Problem: for BaSnO3 (cubic perovskite), which strain along [001] under uniaxial stress brings the band gap to 0.854 eV within 0.007 eV? Each trial is a PBEsol calculation in VASP. Only the settings -1, -0.5, 0, +0.5 and +1 % can be used for runs.

We begin at 0 % and obtain 0.821 eV.

One run below the target fixes no direction, so a second is made at +0.5 %, giving 0.782 eV.

A linear estimate gives about −0.42 %. The nearest setting that can be run is −0.5 %. It gives 0.851 eV.

Close enough to 0.854 eV, within the tolerance. Done.

The runs are listed below in the order in which they were made.

| strain (%) | band gap (eV) |
|---|---|
| 0 | 0.821 |
| 0.5 | 0.782 |
| −0.5 | 0.851 |